Using r2SCAN in VASP, we determine at which pressure the minimum direct gap of TeSe5 (C2) comes to 0.70 eV, within 0.04 eV. All structures were first relaxed with PBE. Only then were the listed properties calculated, with a different method. For this question, results exist at 0, 1.5, 3 and 4.5 GPa only.

At 4.5 GPa, the starting point, the result is 0.38 eV. Run one used an extreme setting and fell short of the target. With only one direction left to try, 1.5 GPa came next and gave 0.72 eV. This meets the target within the tolerance, and the search stops after two runs.